The biaxial strain in the (0001) plane at which GaInSe2 (P-3m1) reaches the wanted minimum direct gap

For GaInSe2 (P-3m1), we want a minimum direct gap of 0.67 eV (within 0.04 eV) and ask which biaxial strain in the (0001) plane gives it. Calculations with PBE+D3(BJ) in VASP 6.6.1 were used to find out. Only the settings -2.4, -1.2, 0 and +1.2 % were possible for the runs.

The run at 0 % comes out at 0.41 eV. That falls short of the target. To find out which direction helps, we made a second run at -2.4 % and got 0.89 eV. From a straight line through the last two runs we expect the target at about -1.3 %. The nearest setting is -1.2 %, giving 0.65 eV. This is close enough to 0.67 eV, and we are done after three runs.